### Finding the biaxial strain in the (0001) plane that gives HfSiC2 (R3m) the wanted strain normal to the plane

Task: find the biaxial strain in the (0001) plane at which the strain normal to the plane of HfSiC2 (R3m) reaches 0.59 %, within 0.10 %. We answer this with r2SCAN calculations in GPAW. Only the settings -2.4, -1.2, +1.2 and +2.4 % can be used for the runs.

We start at +1.2 %. The result is -0.62 %. With -1.2 % we get 0.61 %. We chose this setting because the last value was too low and a crystal that is stretched in a plane usually gets thinner across it. That meets the target of 0.59 %. No more runs are needed.